The task is to identify, from 8 crystals of space group Ima2, a crystal whose maximum zone-centre phonon frequency without LO shift equals 775.76 cm⁻¹ within 20.00 cm⁻¹. I proceed candidate by candidate, calculating the maximum zone-centre phonon frequency without LO shift with PET-MAD-S 1.6 in UPET 0.3.1. From earlier calculations, the volume per atom of each candidate is already known. I list these values in the following table.

| candidate | volume per atom (Å³) |
|---|---|
| MgZrN2 | 17.52 |
| ZnGeN2 | 13.38 |
| ZnSiN2 | 11.71 |
| ZnSnN2 | 16.89 |
| GaBP2 | 15.71 |
| W5Si2Ge | 14.48 |
| CdCuGe | 16.80 |
| In2TeS | 29.95 |

For crystals of space group Ima2, previous results indicate that the maximum zone-centre phonon frequency without LO shift is mostly lower when the volume per atom is larger. This tells me which candidate to take next.

1. The search starts with ZnSiN2. Its maximum zone-centre phonon frequency without LO shift is 1049.41 cm⁻¹.
2. Too high. The next choice is therefore ZnSnN2, with a larger volume per atom of 16.89 Å³. Its result is 776.62 cm⁻¹.

I stop here, since this crystal meets the target of 775.76 cm⁻¹.